Strain along a shortest lattice vector under uniaxial stress and the minimum direct gap of WTe2 (single layer)

This section asks one question. What strain along a shortest lattice vector under uniaxial stress gives WTe2 (single layer) a minimum direct gap of 1.379 eV, within 0.020 eV? Runs with WC in FLEUR settle it. The geometries come from an earlier relaxation with PBEsol. The calculations can be done at -3, -1.5, 0, +1.5 and +3 % only.

The first run, at 0 %, gives 1.211 eV. This is too low. One run does not show which way to go. So a second run is made at -1.5 %. It gives 1.290 eV. The last two runs suggest, on a straight line, about -3.2 %. So the next run is at -3 %, the nearest setting. It gives 1.369 eV. This is within the tolerance, and the search ends.